The aim here is to find the strain along [010] under uniaxial stress at which SiGe5N8 (Pm) has a band gap of 2.094 eV to within 0.009 eV. We address this with PBE in VASP 6.6.1. Runs are available at 0, +0.75, +1.5 and +2.25 % and at no other settings.

At 0 %, the starting point, the result is 2.268 eV.

Because the first run was already at a limit of the range and came out too high, the remaining choices all fall on one side. +1.5 % was next in line and produced 2.165 eV.

Following a straight line through the two most recent runs, we expect the target around +2.53 %. At +2.25 %, the nearest available setting, we obtain 2.090 eV.

This is within the tolerance of the target value, so the search ends here after three runs.